## How the pressure was adjusted to set the mean nearest-neighbour distance of Si3GeC2 (P3m1)

In this example we wanted to know at which pressure the mean nearest-neighbour distance of Si3GeC2 (P3m1) reached 2.02 Å, within 0.01 Å. We answered this with MACE-MPA-0 calculations in MACE. We restricted ourselves to 0, 5, 10, 15 and 20 GPa, because no calculations could be carried out at any other setting.

Our first run was at 0 GPa. It gave 2.08 Å.

We were too high at this stage. Since pressure usually brings the atoms closer together, we moved to 10 GPa, on the side that should correct this. That run gave 2.02 Å. That was close enough, and the search ended here.